# Search over strain along [111] under uniaxial stress for a target mean nearest-neighbour distance of BaTiO3 (cubic perovskite)

For BaTiO3 (cubic perovskite), the strain along [111] under uniaxial stress is varied until the mean nearest-neighbour distance is within 0.0006 Å of 2.1691 Å. All runs use rigid-ion Morse in LAMMPS 22 Jul 2025. No runs are provided outside the set -1, 0, +1 and +2 %.

Starting value: 2.1604 Å at -1 %.

Value so far: too low. Physically, stretching a crystal usually moves its atoms apart. The search therefore moves to 0 %, with the result 2.1671 Å.

Right direction, insufficient step. Next run at +1 %: 2.1695 Å.

This is within the tolerance, and the search ends.

Interpolating between the calculated points gives about +0.83 % for exactly 2.1691 Å.